Using VASP with PBEsol, I determine at which share of Ni replaced by Cr the lattice parameter a of AlNi (CsCl type) is 2.8709 Å, to within 0.0010 Å. I can run the calculations only at the following settings: 0, 6.25, 12.5 and 25 %.

The first run, at 25 %, gives 2.8833 Å. 6.25 % is my second choice: the first run sat at one end of the available settings and returned a value that was too high, so the remaining options all lie on one side. The run with 6.25 % gives 2.8702 Å. This is close enough to 2.8709 Å, so no further run is needed.